Search for the biaxial strain in the (001) plane that brings the density of Al2InN3 (Cmc2_1) to 4.733 g/cm³, within 0.010 g/cm³, using PBE calculations in VASP 6.6.1. Only -2, -1, 0, +1 and +2 % can be run, and nothing else is available.

First run at 0 %: 4.799 g/cm³.

+2 % next, because the value is too high and stretching a crystal usually lowers its density. Result: 4.669 g/cm³.

Drawing a straight line through the last two points puts the target near +1.0 %. The closest setting on offer is +1 %. Result: 4.732 g/cm³.

That meets the target of 4.733 g/cm³ within tolerance. No further runs needed.